Goal: among 11 films that contain tin, find one whose surface energy is 1.2 J/m², allowing 0.1 J/m² either way. We run CHGNet 0.3.0 in the chgnet package for one candidate at a time. We start from the mean nearest-neighbour distance of the candidates, which earlier calculations have already provided.

```
candidate	crystal structure	film	mean nearest-neighbour distance (Å)
SnO2(001)	Pbcn	10.5 Å	2.047
NaSn2As2(11-20)	R-3m	4.1 Å	2.701
TiCo2Sn(110)	Heusler	8.5 Å	2.430
Ag3Sn(100)	Pmmn	7.2 Å	2.958
ZrNiSn(110)	half-Heusler	10.7 Å	2.608
Mn3Sn(0001)	P6_3/mmc	6.5 Å	2.691
Cs2SnCl6(100)	Fm-3m	3.8 Å	2.736
SnPbTeSe(11-20)	R3m	8.8 Å	2.848
SnSiO4(100)	Pmn2_1	4.4 Å	1.744
SnPb4Te4Se(100)	Imm2	6.9 Å	3.075
SnSe(110)	rock salt	6.3 Å	2.909
```

Among films that contain tin, a larger mean nearest-neighbour distance has mostly gone together with a lower surface energy in earlier results, which helps guide the choice here.

The first candidate, SnSe(110), gives 0.2 J/m².

That is too low, so we pick a crystal with a smaller mean nearest-neighbour distance next: SnO2(001), whose mean nearest-neighbour distance is 2.047 Å. It gives 1.0 J/m².

A straight line through the last two results puts the target at a mean nearest-neighbour distance of about 1.832 Å. Of the candidates left, SnSiO4(100) comes nearest (1.744 Å), and it gives 1.1 J/m².

The result falls inside the tolerance, so this crystal is the one we were after.